We determine, with PBEsol calculations in VASP 6.6.1, the biaxial strain in the (0001) plane that brings the in-plane stress of GaInP2 (P3m1) to -5.322 GPa within 0.500 GPa. The available settings are limited to -3, -1.5, +1.5 and +3 %.

We start at -1.5 %, which gives -2.499 GPa.

Given that more stretching needs more tensile stress and that the present value is too high, the next run uses -3 %. Its result is -5.250 GPa. The result lies within the tolerance, so the search stops here.